### A screen of crystals that contain antimony by elastic constant C12

The question addressed here is which of 13 crystals that contain antimony reaches an elastic constant C12 of 25.5 GPa, allowing a deviation of 4.0 GPa. Candidates were calculated singly with PET-OMat-S in UPET 0.3.1.

The volume per atom of each candidate is known from earlier calculations and is listed in the table below.

```
candidate    structure  volume per atom (Å³)
InCu2Sb          P-6m2                19.123
Al3SbPN           P3m1                19.395
InNi2BiSb2         R3m                22.147
EuMnSb2         I4/mmm                26.475
LaSmSb2Te2        P4mm                30.430
AlGa2In2Sb5      I-4m2                32.581
Ni3Sb             R-3m                14.538
Ca2Hg2SbAs        P4mm                31.508
Al3SbAs2         I-4m2                25.663
Mg2SbBr           R-3m                27.135
GaAg3Pd3Sb         R3m                17.335
Cs3SbAsBr9        P3m1                39.490
Cu2AgSb          F-43m                16.924
```

For crystals that contain antimony, earlier results indicate that the elastic constant C12 is mostly lower where the volume per atom is larger. The choice of candidates follows this tendency. The value obtained for Cu2AgSb, the starting candidate, is 107.5 GPa. As the result exceeds the target, the search moves to a larger volume per atom. The next candidate, AlGa2In2Sb5 (32.581 Å³), yields 17.6 GPa. Linear estimate from the last two points: target at a volume per atom of about 31.205 Å³. Closest remaining candidate: Ca2Hg2SbAs, at 31.508 Å³. Result: 9.9 GPa. With Ca2Hg2SbAs, the result departed from the target despite the rule of thumb. Other factors besides the volume per atom evidently play a part, and the search goes on. To raise the result, a candidate with a smaller volume per atom is needed. Mg2SbBr, at 27.135 Å³, gives 26.9 GPa. This is the crystal that was looked for, and the search concludes after four runs.